Which share of Ge replaced by Al brings the lattice parameter c of TiSiGe (Fdd2) to 8.3646 Å, within 0.0030 Å? r2SCAN calculations in VASP 6.6.1 give the answer. Runs are possible only at 0, 25, 50, 75 and 100 %.

A first run at 0 % yields 8.4325 Å.

Because the first run already sits at the end of the available range and its result is too high, the search continues on the one remaining side with 25 %, which yields 8.4224 Å.

The step helped but was too small, so 50 % is tried next and gives 8.4047 Å.

Right direction, not far enough. Next is 75 %, which gives 8.3951 Å.

The last step moved toward the target but fell short, so the next run is at 100 %, further on. It gives 8.3638 Å.

The result is within tolerance, which ends the search after five runs.